## Determination of the biaxial strain in the (100) plane that yields a target Fermi velocity in NiAu (C2/m)

We determine the biaxial strain in the (100) plane at which the Fermi velocity of NiAu (C2/m) reaches 2.24 ×10⁵ m/s to within 0.01 ×10⁵ m/s, using PBE calculations performed with SIESTA. Calculations could be carried out only at -3, -2, -1 and 0 %.

The first run, at -1 %, gives 2.27 ×10⁵ m/s. Because the value is too high and one run alone does not reveal which way to proceed, a second calculation at -3 % is carried out. It returns 2.35 ×10⁵ m/s. A straight line through the last two runs reaches the target at approximately -0.3 %. The nearest available setting, 0 %, gives 2.24 ×10⁵ m/s. The result agrees with the target of 2.24 ×10⁵ m/s within the tolerance, which concludes the search.